Among 13 films that contain zinc, I want one whose ionisation energy is 5.860 eV, within 0.070 eV. I run PBEsol in the unnamed plane-wave code, one candidate after another.

Earlier calculations give the mean nearest-neighbour distance of each candidate:

```
candidate           crystal structure                    film  mean nearest-neighbour distance (Å)
ZnGaAgSe3(010)                     Cm                   8.0 Å                               2.4079
Mg2Zn3S5(11-20)                   R3m                   3.9 Å                               2.2740
Mg2Zn2CdTe5(010)                 Imm2                   4.4 Å                               2.6448
ZnHgSe2(100)                   Pna2_1                  14.3 Å                               2.4597
Mg3Zn2CdO6(10-10)                P31m                  14.9 Å                               1.9597
Zn6As3BrCl2(10-10)               P31m                  18.5 Å                               2.3645
Zn2CuAs2O8(001)                   P-1                  12.6 Å                               1.7534
Zn5TeSe2S2(100)                  Imm2                   4.0 Å                               2.3206
Zn3Hg2SeS4(11-20)                   –  8 Å, Se at the surface                               2.3495
ZnCd4Te4Se(100)                 I-4m2                   9.0 Å                               2.6694
MgZn4Se4S(11-20)                  R3m                   6.0 Å                               2.3712
Sr2ZnBiP(010)                  P2_1/m                   4.5 Å                               2.5426
Zn4Se3S(11-20)                    R3m                   3.9 Å                               2.3184
```

I rely on a trend seen in earlier results for films that contain zinc: a larger mean nearest-neighbour distance usually means a lower ionisation energy.

Zn6As3BrCl2(10-10) comes first. It gives 4.675 eV. Too low a result was obtained, and the next candidate, Zn2CuAs2O8(001), was picked for its smaller mean nearest-neighbour distance of 1.7534 Å. Its result is 7.159 eV. That is above the target. Next is Mg2Zn3S5(11-20), with a larger mean nearest-neighbour distance of 2.2740 Å. Result: 6.366 eV. Too high. Moving to a larger mean nearest-neighbour distance, the next choice is Zn3Hg2SeS4(11-20) (2.3495 Å), which yields 5.776 eV. A straight line through the last two results puts the target at a mean nearest-neighbour distance of about 2.3388 Å. Of those left, Zn5TeSe2S2(100) comes nearest, at 2.3206 Å. It gives 5.167 eV. Zn5TeSe2S2(100) went the wrong way, contrary to the rule of thumb. The mean nearest-neighbour distance does not decide everything. The search goes on. As the value fell short of the target, Zn4Se3S(11-20), whose mean nearest-neighbour distance is smaller at 2.3184 Å, was calculated next and gave 5.856 eV. This crystal fits, which ends the search.